### Search over the share of Cd replaced by Ga for a desired density of states near the Fermi level of Cd2TeSe (P4/nmm)

The question here is at which share of Cd replaced by Ga the density of states near the Fermi level of Cd2TeSe (P4/nmm) reaches 0.276 states/eV per atom, within 0.002 states/eV per atom. We answer it with rev-vdW-DF2 calculations in VASP 6.6.1. The available settings for this search are 0, 6.25, 12.5 and 25 %, so the answer has to be taken from these alone.

At 6.25 %, the starting point, the result is 0.281 states/eV per atom. Because the value lies above the target and the direction is not yet known, we add a run at 12.5 %. It yields 0.273 states/eV per atom. The search ends without a setting inside the tolerance. The target of 0.276 states/eV per atom falls between the results for 6.25 % and 12.5 %, which are adjacent among the available settings, yet both miss it. 12.5 % comes closest, with 0.273 states/eV per atom. Interpolating linearly between the two gives an estimate of about 10.2 %.